Using GFN1-xTB in tblite 0.8.0, we look for the pressure at which Si4SnC5 (I-4m2) reaches a mean nearest-neighbour distance of 1.922 Å, allowing 0.002 Å either way. Runs can only be done at the following settings: 0, 5, 10 and 15 GPa.

The first run, at 0 GPa, gives 1.937 Å. So far the result is too high. The physics helps here: pressure usually brings the atoms closer together. Following that, we go to 5 GPa, which gives 1.921 Å. This falls inside the tolerance, so the search is finished. If we interpolate between the runs, the value would be exactly 1.922 Å at about 4.69 GPa.